At what biaxial strain in the (0001) plane does the band gap of Ga2TeSe (P6_3mc) reach 0.336 eV, within 0.010 eV? We answer this with LDA calculations in GPAW 26.7.0 with local orbitals. The structures used here come from an earlier relaxation with r2SCAN+D3(BJ). Only a fixed set of settings can be run: -1.6, -0.8, 0 and +1.6 %.

First run: at 0 %, we get 0.372 eV. We are above the target, but one run gives no direction. The second run, at -1.6 %, gives 0.600 eV. This step took us further from the target. The next setting is +1.6 %, on the other side. There we get 0.339 eV. That is within the tolerance, so the search stops here.